Which biaxial strain in its plane yields the wanted band gap in Ge4Te3S (single layer)

At what biaxial strain in its plane does the band gap of Ge4Te3S (single layer) reach 1.071 eV, within 0.008 eV? Calculations with MS2 in VASP answer this. The structures were relaxed beforehand with PBE. Calculations can be done for 0, +0.8, +1.6 and +2.4 % and for no other setting.

A first calculation at 0 % gives 0.914 eV. The result is too low, and the first run sat at the edge of the range. So only one direction is left. Running +1.6 % gives 1.047 eV. The value moved toward the target but did not reach it. A run further on, at +2.4 %, gives 1.088 eV. Result of the search: no setting fits. 1.071 eV sits between the values for the neighbours +1.6 % and +2.4 %, and both are too far off. The nearer is +2.4 %, at 1.088 eV. Joining the two results by a straight line gives about +2.07 %.